At which pressure does the lattice parameter a of Ti3Al2Mo3C4 (P3m1) reach 2.9686 Å, within 0.0020 Å? We answer this with calculations using PBEsol in VASP. Settings in between cannot be run. The allowed settings are 0, 2.5, 5, 7.5 and 10 GPa.

We begin with 0 GPa. This gives 3.0115 Å. The last result was too high. The next step follows from the fact that pressure usually shortens the lattice parameters. We therefore try 5 GPa. The run gives 2.9892 Å.

The last two runs give a linear estimate of about 9.6 GPa. The nearest available setting is 10 GPa. There we get 2.9692 Å. The result agrees with 2.9686 Å within the tolerance. The search ends after three runs.